**Minimum direct gap of Al2Ga3As5 (I-4m2) as a function of biaxial strain in the (001) plane**

Target: a minimum direct gap of 1.01 eV ± 0.02 eV for Al2Ga3As5 (I-4m2). Parameter varied: biaxial strain in the (001) plane. Method: PBEsol, Quantum ESPRESSO. Calculations can be carried out at the following settings only: -2, -1, 0, +1 and +2 %.

At 0 % the first result is 0.91 eV. The result lies below the target. A single run cannot indicate the direction of change, so a second is made at -1 %, returning 0.96 eV. On a linear estimate the target lies at about -2.0 %. Of the settings available, -2 % is nearest. It gives 1.00 eV. The value is within the tolerance, which ends the search after three runs.